**Mean nearest-neighbour distance of W4Se7S (P3m1) as a function of strain along [11-20] under uniaxial stress, and where it meets the target**

The question here is at which strain along [11-20] under uniaxial stress the mean nearest-neighbour distance of W4Se7S (P3m1) reaches 2.5091 Å, within 0.0007 Å. I answered it with MACE-MPA-0+D3(BJ) calculations in MACE. Keep in mind that we can run it at -3, -2, -1 and 0 %, and at no other setting.

The first setting tried was -3 %, and it gave 2.5044 Å. The value so far is too low. Since stretching a crystal usually moves its atoms apart, the next setting belongs on the side that corrects this, so I tried -2 %, which gives 2.5088 Å. That meets the target within the tolerance, so there was no need to go further. In all, the search used two runs.